# Selecting from crystals that contain lead by formation energy

The candidates are 10 crystals that contain lead. The goal is a formation energy of 0.237 eV/atom, within 0.030 eV/atom. Each candidate is calculated separately with PET-OMAD-S in UPET 0.3.1.

Each candidate has a mean nearest-neighbour distance from earlier calculations. These values are collected in the following table.

| candidate | mean nearest-neighbour distance (Å) |
|---|---|
| AgPbAs (P4_2/mmc) | 2.6304 |
| Ge2SnPb2C (I-4m2) | 2.5064 |
| GeSnPb4 (P3m1) | 2.8523 |
| SiPbSb2 (R3m) | 2.7845 |
| SrPb3Se4 (Pm-3m) | 3.0650 |
| SiPb2N4 (Pm) | 1.9561 |
| SnPb2Te2Se (P-3m1) | 3.0986 |
| BePb3SeS3 (R3m) | 2.5270 |
| Li2PbBiSb (P4mm) | 2.9082 |
| SnPb3Te2Se2 (C2/m) | 3.0649 |

Among crystals that contain lead, a larger mean nearest-neighbour distance mostly goes with a lower formation energy. The search uses this to choose the next candidate.

1. Li2PbBiSb is calculated first. It gives -0.109 eV/atom.
2. This result is too low. The next candidate therefore has a smaller mean nearest-neighbour distance. It is AgPbAs, with a mean nearest-neighbour distance of 2.6304 Å. Its result is 0.236 eV/atom.

The sought crystal has been found. No further candidates are checked.